## Volume per atom of Hf2Si3C5 (R3m) as a function of biaxial strain in the (0001) plane

Calculations with PBE in VASP are used to identify the biaxial strain in the (0001) plane that brings the volume per atom of Hf2Si3C5 (R3m) to 12.962 Å³, within 0.040 Å³. Calculations can be performed only at the following settings: 0, +1, +2 and +3 %.

A first calculation is carried out at +1 % and returns 12.890 Å³.

It is known that stretching a crystal usually gives it more volume. As the value at this stage is too low, the search proceeds to +2 %, which gives 13.072 Å³.

The target of 12.962 Å³ is bracketed by the results for +1 % and +2 %, which are neighbours among the available settings, and neither is within the tolerance. The setting +1 % comes nearest, with 12.890 Å³, and a straight-line interpolation suggests that the target corresponds to about +1.4 %.